## Tuning the minimum direct gap of MgAl2S4 (Pnma) by biaxial strain in the (010) plane

At which biaxial strain in the (010) plane does MgAl2S4 (Pnma) reach a minimum direct gap of 2.78 eV, within 0.01 eV? We answer this with PBEsol calculations in GPAW. The available settings are 0, +0.75, +1.5 and +2.25 %, and runs are limited to these.

Starting at 0 %, the calculation yields 2.96 eV.

Starting from an extreme setting left just one direction open once the first value proved too high. Next in line is +1.5 %, which yields 2.86 eV.

Next, a linear estimate: about +2.70 %. The nearest available setting is +2.25 %, and it gives 2.78 eV.

This lies within the tolerance of the target, so the search ends after three runs.